The target is a density of 5.07 g/cm³, within 0.20 g/cm³, among 11 crystals of three elements. Calculations with vdW-DF-cx in SIESTA 5.4.2 were done for one candidate at a time. The mean atomic mass of each candidate is already known and is listed in the table below.

| candidate | structure | mean atomic mass (u) |
|---|---|---|
| Ca2SeS | P4/mmm | 47.8 |
| Li2InRh | F-43m | 57.9 |
| AsTe3H | R-3 | 91.7 |
| Si2GeSn | P-4m2 | 61.9 |
| Ge2TeSe | R-3m | 88.0 |
| Ga4Sb3P | Amm2 | 84.4 |
| Ca4Bi2O | I4/mmm | 84.9 |
| ZrVO4 | P-4m2 | 34.4 |
| AlBSb2 | P-4m2 | 70.3 |
| Cu3Ag3Bi2 | Pmm2 | 116.5 |
| Cu5Au3Sb8 | P-3m1 | 117.7 |

For crystals of three elements, earlier results suggest that a higher mean atomic mass usually goes with a higher density. This trend helped to decide which candidate to try next. The search started with Ge2TeSe, giving a density of 5.92 g/cm³. Since the result is too high, I moved to Ga4Sb3P, whose mean atomic mass is lower at 84.4 u, and this gives 5.13 g/cm³. The result is within the tolerance of the target, which means this is the crystal being looked for. The search took two runs.